## Searching crystals that contain sulfur for a target density of states near the Fermi level

PBEsol calculations in GPAW 26.7.0 with local orbitals are run on 11 crystals that contain sulfur, one at a time, until one shows a density of states near the Fermi level of 0.54 states/eV per atom within 0.01 states/eV per atom. The geometries come from a prior relaxation with r2SCAN.

The mean atomic mass of each candidate is already known:

```
candidate	mean atomic mass (u)
ZnCu2PbS4 (I-42m)	66.0
ScP2S4I (P4/mmm)	45.3
ZrSiS4 (R-3m)	41.3
In2GeTe2S2 (Imm2)	88.8
ZnCu2PbS4 (I-4)	66.0
ZnS (rock salt)	48.7
Cu2HgPbS4 (I-42m)	82.9
Fe2S3 (R-3c)	41.6
Cd2Ge2Te2SeS (Pmm2)	92.0
HgPbSeS (P4/mmm)	129.7
ScS (rock salt)	38.5
```

Earlier results for crystals that contain sulfur show that those with a higher mean atomic mass mostly have a lower density of states near the Fermi level. This guides the choice.

The first calculation, for HgPbSeS, gives a density of states near the Fermi level of 0.29 states/eV per atom. The last result is below the target, so In2GeTe2S2 follows, whose mean atomic mass of 88.8 u is lower. It yields 0.33 states/eV per atom. To raise the value, the next choice has a lower mean atomic mass: ZnS, with 48.7 u, giving 0.24 states/eV per atom. The rule of thumb fails for ZnS, whose result is further from the target. Since the mean atomic mass does not tell the whole story, the search continues. Since the value falls short of the target, we pick ScS, with a lower mean atomic mass of 38.5 u. Its result is 0.54 states/eV per atom. With this result, the crystal fits the target of 0.54 states/eV per atom, and no further candidates are needed. The search took four runs.